The formation energy of Al5GaAs6 (Pmm2) should come to -0.52 eV/atom, within 0.01 eV/atom. The question is which share of As replaced by P achieves this, and PBE calculations in VASP settle it. Runs were possible at a fixed set of values, namely 0, 16.7, 50, 83.3 and 100 %.

The first run, at 100 %, gives -0.59 eV/atom. Starting at one end of the range gave a value below the target. The search can now only go in one direction. It continues with 83.3 %. The result there is -0.57 eV/atom.

Drawing a straight line through the last two results points to about 42 %. The closest setting we can use is 50 %. It gives -0.52 eV/atom. This result is close enough to the target of -0.52 eV/atom. The search is over after three runs.

The table below lists every run described above, in the order in which it was made.

| share replaced (%) | formation energy (eV/atom) |
|---|---|
| 100 | -0.59 |
| 83.3 | -0.57 |
| 50 | -0.52 |